The goal was to find, among 15 crystals that contain cadmium, a crystal with a maximum zone-centre phonon frequency without LO shift of 393.5 cm⁻¹, give or take 20.0 cm⁻¹. Candidates were calculated one by one with PET-OMAD-S in UPET. The known mean atomic mass of the candidates is shown in the following table.

```
candidate,structure,mean atomic mass (u)
Mg5CdTe3S3,P3m1,59.4
Zn3Cd2TeS4,R3m,67.7
Hf2CdAg,P4mm,144.3
ZnCdHgTe3,Cm,126.9
ZnCd3Te4,P3m1,114.1
ZnCdTe2,P3m1,108.2
Zn3CdO4,Cm,46.6
HgCdSe2,P-4m2,117.7
Ga2CdTe4,I-4,108.9
Zn2Cd2Te3S,Cm,96.3
MgCdC2O6,R-3,25.7
CdZnS2,P3m1,60.5
Zr4AlCdC2,P-6m2,66.0
SrCd2AsP,P4mm,83.7
Zn3CdSe3S,R3m,72.2
```

Earlier results for crystals that contain cadmium showed that those with a higher mean atomic mass mostly had a lower maximum zone-centre phonon frequency without LO shift, and this guided the choice. The search began with Zn3CdSe3S, which gave 280.1 cm⁻¹. That was too low, so the next candidate had a lower mean atomic mass: Mg5CdTe3S3, with 59.4 u. It gave 366.1 cm⁻¹. The result fell short, so a crystal with a lower mean atomic mass came next. Zn3CdO4, at 46.6 u, gave 526.8 cm⁻¹. Here the trail went cold. The wanted crystal, going by the results and the rule that had shaped the search, needed a mean atomic mass between 46.6 u and 59.4 u. Every candidate still waiting to be tried fell outside those bounds. Of all the crystals computed, Mg5CdTe3S3's value of 366.1 cm⁻¹ had been the closest.